To find the biaxial strain in the (001) plane that brings the density of AlGa5As6 (Cm) to 5.11 g/cm³ (within 0.01 g/cm³), I ran a series of MACE-MPA-0+D3(BJ) calculations with MACE 0.3.16. Only the following settings are available for the runs: -1.5, -0.75, 0, +0.75 and +1.5 %.

Starting at 0 %, the run gives 5.00 g/cm³.

At this point the result is too low. The physics helps here: stretching a crystal usually lowers its density. So -1.5 % is the sensible next step, and it returns 5.11 g/cm³. The result is within the tolerance around the target, which ends the search after two runs.